The question taken up next concerns In2SbP (P-4m2): which share of In replaced by Ga gives it a mean nearest-neighbour distance of 2.521 Å, to within 0.007 Å? It is settled by calculations with PET-MAD-S 1.6 in UPET. Calculations are available at 0, 25, 50, 75 and 100 % and at no other settings.

The search opens with a run at 75 %, which gives 2.489 Å. The value falls short of the target, but one run alone does not reveal which way the setting should change. A second run at 25 % gives 2.542 Å. According to a straight line through the two most recent results, the target lies at about 45 %. Since the nearest setting available is 50 %, the next run is made there and gives 2.525 Å. Thus 50 % is the setting sought, with a value of 2.525 Å, found after three runs.